### Finding the pressure that gives SnGeSiC (Pmm2) a chosen lattice parameter b

The task here is to find the pressure that brings the lattice parameter b of SnGeSiC (Pmm2) to 3.966 Å, with a tolerance of 0.002 Å. The answer comes from calculations with PBEsol using VASP. Calculations are available only at the following settings: 0, 1.5, 3 and 4.5 GPa.

A first run at 1.5 GPa yields 3.951 Å.
The value so far is too low. Since pressure usually shortens the lattice parameters, the next setting should lie on the side this indicates, so we try 0 GPa. It gives 3.967 Å.
This lies close enough to the target, and we stop here.